The question was at which share of Hg replaced by Zn the lattice parameter a of HgS (zinc blende) would reach 5.53 Å, within 0.03 Å. Calculations with PBE+D3 in GPAW were used to answer it. Only the settings 0, 25, 50, 75 and 100 % were open to calculation.

The value obtained in the first run, at 0 %, was 5.92 Å. The first run used the extreme setting at one end of the available range, and its value was already too high. Only settings on one side of it could therefore bring the value down, and the next run used 50 %, which gave 5.64 Å.

A straight line through the last two runs reached the target at about 70 %. The nearest available setting was 75 %, which gave 5.51 Å. The result was therefore close enough to the target of 5.53 Å, and no further runs were made.

The following table gathers all the runs in the order in which they were made.

```
share replaced (%)  a (Å)
0                    5.92
50                   5.64
75                   5.51
```